**Search for a prescribed formation energy among crystals that contain niobium**

Which of 12 crystals that contain niobium has a formation energy of −0.83 eV/atom, within 0.05 eV/atom? We calculate the formation energy one candidate at a time with PET-OMat-S in UPET 0.3.1. The mean nearest-neighbour distance of each candidate is known from earlier calculations, as listed below.

```
candidate   structure  mean nearest-neighbour distance (Å)
NbRu3Si2       P4/mmm                                 2.56
HfNb3N4          R-3m                                 2.23
Nb3Cr3Ga2         R32                                 2.52
TaNbCN           Pma2                                 2.22
NbRu2Mo          P4mm                                 2.60
TiNbAl2Rh4       Pmm2                                 2.60
Ta2Nb3As5        C2/m                                 2.61
HfNb7N8          P2/m                                 2.19
Nb2Co9W           R3m                                 2.49
Ti2NbMo3N6       P3m1                                 2.14
Nb6InTl          Pm-3                                 2.73
YNbSN2          P-6m2                                 2.22
```

Earlier results show that crystals that contain niobium with a larger mean nearest-neighbour distance mostly have a higher formation energy. The selection follows this trend.

For Nb3Cr3Ga2, the first candidate, the formation energy is −0.02 eV/atom. To lower the result, the next candidate has a smaller mean nearest-neighbour distance: TaNbCN at 2.22 Å, yielding −0.82 eV/atom. This is the crystal sought, found after two runs.